For Si3Ge3SnC (Cm), we want the biaxial strain in the (010) plane that gives a mean nearest-neighbour distance of 2.1889 Å within 0.0010 Å. Calculations with PET-OMAD-S in UPET settle this. We can run the calculations at -1.5, -0.75, 0, +0.75 and +1.5 %, and at no other settings.

We start at 0 % and obtain 2.1950 Å.
The current result is too high. We know that stretching a crystal usually moves its atoms apart, so we move to −1.5 %, and the value there is 2.1842 Å.
A straight line through the two latest results hits the target at about −0.85 %. The closest setting is −0.75 %, with a result of 2.1896 Å.
This result is close enough to 2.1889 Å, so we stop here.